Which of 15 crystals that contain tin has a maximum zone-centre phonon frequency without LO shift of 270.9 cm⁻¹, within 10.0 cm⁻¹? The maximum zone-centre phonon frequency without LO shift is calculated with PET-OMAD-S in UPET 0.3.1, one candidate at a time.

To guide the search, we use the mean atomic mass of each candidate, which is already available:

```
candidate              mean atomic mass (u)
Si7Sn3 (I-4m2)                           55
Sn5Bi3 (R3m)                            153
Co2PtSnO4 (C2/m)                         62
Si2Ge2Sn (R3m)                           64
Si7Sn (P-43m)                            39
GeSn (wurtzite)                          96
Au5Sn (R32)                             184
Ge2Sn (I4_1/amd)                         88
SnBiSbS4 (I-4m2)                         83
In7Au4Sn (P-43m)                        143
Ge9Sn (Cm)                               77
LiMgSn (half-Heusler)                    50
GeSnSe4 (I-4)                            85
Zr3Ge4Sn2C (Imm2)                        81
IrSn2 (fluorite)                        143
```

We can be guided by a trend seen before in crystals that contain tin: those with a higher mean atomic mass mostly have a lower maximum zone-centre phonon frequency without LO shift.

For the first candidate, In7Au4Sn, we obtain a maximum zone-centre phonon frequency without LO shift of 147.9 cm⁻¹.

The result is below the target. The next candidate should have a lower mean atomic mass, so we take GeSn (96 u) and obtain 226.2 cm⁻¹.

From a straight line through the last two results we estimate a mean atomic mass of 69 u. The nearest candidate left is Si2Ge2Sn, with 64 u, giving 453.3 cm⁻¹.

A straight line through the last two results puts the target at a mean atomic mass of about 90 u. Of the remaining crystals, Ge2Sn comes nearest (88 u), and it gives 244.4 cm⁻¹.

The linear estimate from the last two results is a mean atomic mass of about 85 u. We take GeSnSe4, whose mean atomic mass of 85 u is nearest, and obtain 274.1 cm⁻¹.

This is the crystal we were looking for, so the search ends after five runs.